# Searching among crystals that contain phosphorus for a wanted minimum direct gap

Calculations with HSE06@PBE in GPAW are used to identify which of 11 crystals that contain phosphorus reaches a minimum direct gap of 0.801 eV, within 0.100 eV, by taking the candidates one at a time. Before these calculations, the crystal structures had been relaxed with a different method, namely PBE.

For each candidate, the mean atomic mass is known in advance, as shown in the following table.

| candidate | structure | mean atomic mass (u) |
|---|---|---|
| Ca4BiPO | I4mm | 59 |
| Ga8As7P | Cm | 70 |
| Ga4As3P | P3m1 | 67 |
| Li2TaPO6 | P4/m | 32 |
| SrLi2MgP2O8 | P-3 | 23 |
| Au2AsPO8 | C2 | 52 |
| Sr4P2O | I4/mmm | 61 |
| AlGa2In3P6 | P31m | 58 |
| AlGaInP3 | Cm | 51 |
| Al3AsP2 | Pmn2_1 | 36 |
| Ga5InAs5P | Cm | 72 |

Among crystals that contain phosphorus, a higher mean atomic mass has mostly gone together with a smaller minimum direct gap in earlier results, and the search uses this to decide which candidate to try.

Taking Al3AsP2 first, we obtain 2.006 eV. Being above the target, the result points toward a higher mean atomic mass, so we calculate Au2AsPO8 (52 u) and find 3.533 eV. Au2AsPO8 brings the value further from the target, contrary to the guide. The mean atomic mass is therefore not all that counts, and the search continues. Since the value lies above the target, we turn to a crystal with a higher mean atomic mass, namely Ga8As7P with 70 u, and obtain 1.029 eV. If the last two results are joined by a straight line, the target falls at a mean atomic mass of about 72 u. The nearest candidate still available is Ga5InAs5P, at 72 u, with a result of 0.802 eV. With that, the search is over, since this crystal matches the target within the tolerance after four runs.